# Looking among films that contain germanium for one with the wanted ionisation energy

Using r2SCAN in GPAW 26.7.0, the ionisation energy of 10 films that contain germanium is calculated one at a time until one comes to 8.22 eV, within 0.20 eV. The table below lists the band gap for each candidate, taken from earlier calculations.

\begin{tabular}{lrrr}
\hline
candidate & crystal structure & film & band gap (eV) \\
\hline
SiGe3(100) & C2/m & 19.5 Å, H-capped & 0.90 \\
Si2Ge2SnC(11-20) & P3m1 & 7.6 Å & 0.16 \\
SiGeO4(110) & I4\_1md & 6.5 Å & 3.73 \\
BaGeO3(001) & P2\_12\_12\_1 & 12.8 Å & 4.12 \\
CaGaGeH(11-20) & P3m1 & 6.2 Å & 0.48 \\
TiGeO4(010) & Cmmm & 13.0 Å & 1.74 \\
MgGeN2(11-20) & R3m & 4.8 Å & 0.97 \\
Cu2GeTeS2(100) & Imm2 & 3.9 Å & 0.66 \\
SiGe5(010) & Imm2 & 6.1 Å, H-capped & 1.66 \\
Mg2Ge(111) & antifluorite & 11.0 Å & 0.82 \\
\hline
\end{tabular}

In earlier results for films that contain germanium, the ones with a larger band gap were mostly also the ones with a higher ionisation energy, and that guided the order of the search.

Starting with MgGeN2(11-20), the result was 5.32 eV. That is too low, so the next candidate has a larger band gap: SiGeO4(110), with 3.73 eV. It gave 8.89 eV. Since the result is above the target, I moved to a smaller band gap and took TiGeO4(010) (1.74 eV), which gave 8.11 eV. Since that is close enough to 8.22 eV, this crystal is the one the search was meant to find, and the search ends after three runs.